The aim is to find the strain along [111] under uniaxial stress at which the magnetocrystalline anisotropy energy of Fe (bcc) reaches -0.0042 meV/atom, to within 0.0007 meV/atom. Calculations with LDA in GPAW 26.7.0 are used for this. Only the following settings can be calculated: -2.4, -1.6, -0.8 and 0 %.

A first run at 0 % yields 0.0000 meV/atom. Too high at the first, end-of-range setting. That leaves settings on one side only. The next, -0.8 %, gives -0.0041 meV/atom. The result is close enough to the target, and no further runs are needed.